Screening crystals of space group Immm for a set maximum zone-centre phonon frequency without LO shift

Candidate by candidate, HSE06 calculations in the unnamed code test 8 crystals of space group Immm for a maximum zone-centre phonon frequency without LO shift within 20 cm⁻¹ of 311 cm⁻¹. The following table collects the mean nearest-neighbour distance of each candidate, as known from earlier calculations.

| candidate | mean nearest-neighbour distance (Å) |
|---|---|
| TaAl2N3O | 1.8377 |
| WMo3 | 2.7188 |
| Nb2CuSi2 | 2.4537 |
| La2TaN3O | 2.1401 |
| HfTi2C3 | 2.1799 |
| Y2TaP3O | 2.3988 |
| Y2TaN3O | 2.0572 |
| Lu2TaN3O | 2.0366 |

Earlier data on crystals of space group Immm suggest that the mean nearest-neighbour distance and the maximum zone-centre phonon frequency without LO shift move apart: a larger mean nearest-neighbour distance mostly comes with a lower maximum zone-centre phonon frequency without LO shift. The choice of candidates follows this.

For Y2TaP3O, the first candidate, the calculation returns 523 cm⁻¹. That is too high, so we pick a crystal with a larger mean nearest-neighbour distance: WMo3, with 2.7188 Å. It gives 280 cm⁻¹. That is too low, so we pick a crystal with a smaller mean nearest-neighbour distance: Nb2CuSi2, with 2.4537 Å. It gives 457 cm⁻¹. The search rule and the data collected over three runs agree on where to look: a mean nearest-neighbour distance between 2.4537 Å and 2.7188 Å. The list of untried candidates, however, holds nothing in that interval, and the search ends there. Of all the crystals tested, WMo3 comes closest, with 280 cm⁻¹.